Co3PtSi3Ge (Pm): biaxial strain in the (001) plane required for a given mean nearest-neighbour distance

The question was at which biaxial strain in the (001) plane the mean nearest-neighbour distance of Co3PtSi3Ge (Pm) would be 2.2872 Å, with a tolerance of 0.0009 Å. It was answered by runs with r2SCAN in the unnamed plane-wave code. The runs were restricted to the following settings: -1.2, 0, +1.2 and +2.4 %.

The first run, at 0 %, gave 2.2932 Å. The value so far was too high. Since stretching a crystal usually moves its atoms apart, the next run used −1.2 %, which gave 2.2868 Å. With this value inside the tolerance, the search was complete after two runs.